Calculations with MACE-MPA-0 in MACE are carried out at several values of the share of Hf replaced by Al until the shear modulus of Hf5NbC6 (C2/m) lies within 4.00 GPa of 75.56 GPa. The settings open to calculation are restricted to 20, 60, 80 and 100 %.

A first run at 60 % gives 101.18 GPa. Since the result is too high and its trend with the setting is not yet known, a further run follows at 100 %, with 61.65 GPa.

A straight line through the last two runs reaches the target at about 86 %. The nearest available setting, 80 %, gives 72.77 GPa. The result meets the target within the tolerance, and the search stops here, after three runs.